## Matching a target mean nearest-neighbour distance within a set of crystals that contain titanium

Sequential optB88-vdW calculations in SIESTA 5.4.2 are used to identify, among 14 crystals that contain titanium, a crystal with a mean nearest-neighbour distance of 2.66 Å within 0.03 Å.

Prior values of mean atomic mass for every candidate are given in the table below.

```
candidate      structure  mean atomic mass (u)
TiRhSb      half-Heusler                  90.8
Sr2HfTiO6         P4/mmm                  49.8
HfTiO4                C2                  48.4
Sc2TiGeO6             R3                  30.6
Y2TiPbO6             R32                  52.9
ScTi2AgO6          I-42m                  34.5
ZrTi2C3           I4/mmm                  37.2
Hf3TiN4             R-3m                  79.9
Ti2PbCN2            P3m1                  57.2
Ti3ReSe3S5          P3m1                  60.6
TiSiO4             F-43m                  23.3
HfTi3AlN3          P-6m2                  48.9
TiTa2W3             P2/m                 160.2
TiSiO4              Cmmm                  23.3
```

Previous results for crystals that contain titanium establish a tendency for the mean nearest-neighbour distance to be larger where the mean atomic mass is higher. The search makes use of this.

The first calculation, for HfTi3AlN3, yields 2.22 Å. The value falls short of the target. TiRhSb, whose mean atomic mass is higher at 90.8 u, is calculated next. It gives 2.67 Å. The crystal therefore matches the target of 2.66 Å within tolerance, after two runs.